Which of 12 crystals that contain oxygen has a density of 4.452 g/cm³, within 0.090 g/cm³? The density is calculated for one candidate at a time with PBE in the unnamed code.

We know the mean atomic mass of all candidates beforehand. It is given in the table.

| candidate | structure | mean atomic mass (u) |
|---|---|---|
| Y2SiO | P-4m2 | 55 |
| AlO2 | P6_422 | 20 |
| As2O | rutile | 55 |
| KNbO3 | cubic perovskite | 36 |
| CoPdO2 | P4_2/mnm | 49 |
| Li2NiO2 | P-3m1 | 21 |
| GaO3 | P-3m1 | 29 |
| ZnBe2O3 | P-6m2 | 22 |
| Sn2TeO2 | Cmmm | 79 |
| Mg2CdO3 | C2/m | 35 |
| Sr2SO | R-3m | 56 |
| Sn2PbO2 | P4/mmm | 95 |

Among crystals that contain oxygen, a higher mean atomic mass has mostly gone with a higher density in earlier results. The search uses this to choose among the candidates.

1. The search starts with Sn2TeO2. The result is 5.515 g/cm³.
2. The result exceeds the target. We therefore turn to Y2SiO, whose mean atomic mass of 55 u is lower. Its value is 4.414 g/cm³.

The result falls within the tolerance around the target. This crystal is therefore the one looked for, found after two runs.